### Adjustment of the mean nearest-neighbour distance of GaInAsP (Pm) by variation of biaxial strain in the (100) plane

For GaInAsP (Pm), the biaxial strain in the (100) plane was sought at which the mean nearest-neighbour distance equals 2.413 Å to within 0.001 Å, using UPET 0.3.1 with PET-MAD-S 1.6+D3(BJ). Only the settings -1.2, 0, +1.2 and +2.4 % can be used for the runs.

The first setting tested was +2.4 %, giving 2.439 Å.

As the result is too high and stretching a crystal usually moves its atoms apart, the search was moved accordingly. With 0 %, 2.422 Å was obtained.

Joining the last two results by a straight line puts the target at roughly -1.3 %. At -1.2 %, the nearest available setting, the result was 2.413 Å.

The required value of 2.413 Å is reproduced within the tolerance. No further settings were tried.